**Selection of a crystal with a prescribed longitudinal speed of sound from crystals that contain palladium**

This record addresses the following question: which of 11 crystals that contain palladium has a longitudinal speed of sound of 3.26 km/s, within 0.06 km/s? The longitudinal speed of sound is calculated for one candidate at a time with PET-OMat-S in UPET 0.3.1.

Each candidate's mean nearest-neighbour distance has already been calculated. The values are given in the table below.

| candidate | mean nearest-neighbour distance (Å) |
|---|---|
| AlIn3Pd2 (Cmmm) | 2.6830 |
| HgPd (P4/mmm) | 2.8935 |
| Cu3Au4PdSn4 (C2/m) | 2.7188 |
| Pd3Pt2IrGe3 (Pm) | 2.5166 |
| NiPd3 (Cu3Au type) | 2.7230 |
| CoPd2Pt (P2/m) | 2.7264 |
| CoNi2Pd (Pmm2) | 2.5126 |
| Lu2Pd2Sn (P4/mbm) | 2.8520 |
| Pd6SiGe2 (P-6) | 2.5038 |
| Co2AgPd (P2/m) | 2.6938 |
| CoPdGe (P4/nmm) | 2.3968 |

In earlier results for crystals that contain palladium, the longitudinal speed of sound was mostly lower when the mean nearest-neighbour distance was larger. This tendency is used to select among the candidates. The first calculation, for CoPdGe, yields 4.80 km/s. The value is above the target. Next comes a crystal with a larger mean nearest-neighbour distance: CoPd2Pt, at 2.7264 Å. Its result is 4.43 km/s. To bring the result down, a crystal with a larger mean nearest-neighbour distance is chosen, namely HgPd at 2.8935 Å, and it yields 3.32 km/s. As the result falls within the tolerance, this crystal is the one the search was for.